**Reaching a target lattice parameter a in TlBAsP (R3m) through the share of As replaced by Ge**

Runs with PET-OMAD-S in UPET 0.3.1 were used to locate the share of As replaced by Ge at which the lattice parameter a of TlBAsP (R3m) equals 3.718 Å to within 0.003 Å. We can run the calculations at 0, 7.69, 14.29 and 25 % and at no other setting.

The first run, at 14.29 %, gives 3.706 Å. Too low, and one result says nothing about the direction. The next run, at 7.69 %, gives 3.719 Å.

That result is within the tolerance of the target, which ends the search. The runs, interpolated, place exactly 3.718 Å at around 8.20 %.